This memo tracks a search: for Hf3TiAl2C2 (P-3m1), what biaxial strain in the (0001) plane brings the mean nearest-neighbour distance to 2.400 Å within 0.001 Å? Each run uses PBEsol in VASP 6.6.1. For this study, runs are limited to -0.75, 0, +0.75 and +1.5 %, with nothing in between.

At 0 %, the first result is 2.386 Å.

So far the result is too low. We know that stretching a crystal usually moves its atoms apart, so that points to +1.5 % as the next setting. It gives 2.400 Å.

Good enough: it is inside the tolerance band around 2.400 Å, so no further runs are needed.